We want the electronic permittivity of ZrGe2SnO6 (R3m) to be 5.00, within 0.01. The question is which pressure gives this. Calculations with PBEsol in VASP answer it. A calculation is possible at 0, 3, 6 and 9 GPa, but at no other setting.

First, a run at 0 GPa. This gives 4.95. Since the first run sits at the end of the range and gives a value that is too low, only one direction is open. We try 6 GPa. This gives 5.05. The last two runs define a straight line. On it, the target lies at roughly 3.0 GPa. The closest setting we can use is 3 GPa, which gives 4.99. This is within the tolerance, so the search ends.